A search over crystals that contain tellurium for a chosen minimum direct gap

We search 13 crystals that contain tellurium for a minimum direct gap of 2.3 eV, allowing a deviation of 0.1 eV. The calculations, one candidate at a time, use PBE0 in VASP. The structures entering these calculations come from an earlier relaxation with LDA.

For each candidate we already know the mean atomic mass, as listed below.

| candidate | mean atomic mass (u) |
|---|---|
| Zn3TeS2 (P3m1) | 64.64 |
| Na2Ca3Te4 (P-43m) | 75.18 |
| BaCuTeF (P4/nmm) | 86.87 |
| GaInAg2Te4 (Fmm2) | 113.84 |
| Na2Cd3Te4 (P-43m) | 99.29 |
| HgTe (wurtzite) | 164.09 |
| Mg3TeS2 (P3m1) | 44.11 |
| CdTe (zinc blende) | 120.00 |
| HgZnTe2 (R3m) | 130.29 |
| MgTe (zinc blende) | 75.95 |
| Na2Zn3Te4 (P-43m) | 83.61 |
| ZnTe (zinc blende) | 96.49 |
| MgZnTe2 (R3m) | 86.22 |

Among crystals that contain tellurium, earlier results show that the minimum direct gap is mostly smaller when the mean atomic mass is higher, which gives us a sensible order in which to test the candidates. The calculation for Na2Zn3Te4, our first candidate, yields 2.7 eV. Since we are above the target, the next candidate should have a higher mean atomic mass. We choose ZnTe, whose mean atomic mass is 96.49 u, and get 3.1 eV. Contrary to the rule of thumb, ZnTe takes us further from the target. Clearly the mean atomic mass does not decide everything, and the search goes on. Since we are above the target, the next candidate should have a higher mean atomic mass. We choose CdTe, whose mean atomic mass is 120.00 u, and get 2.3 eV. This crystal is therefore the one we were looking for, and the search ends here.